At what pressure does the lattice parameter c of HfVSiC (R3m) reach 19.1593 Å, to within 0.0200 Å? We answer this with calculations using PBEsol in VASP. Calculations are possible at 0, 5, 10 and 20 GPa, but not at any setting in between.

Starting at 20 GPa, we obtain 18.9249 Å. The value so far is too low. Since pressure usually shortens the lattice parameters, the next setting should be 10 GPa, which gives 19.1473 Å. As this falls within the tolerance, we stop the search, having made two runs in total.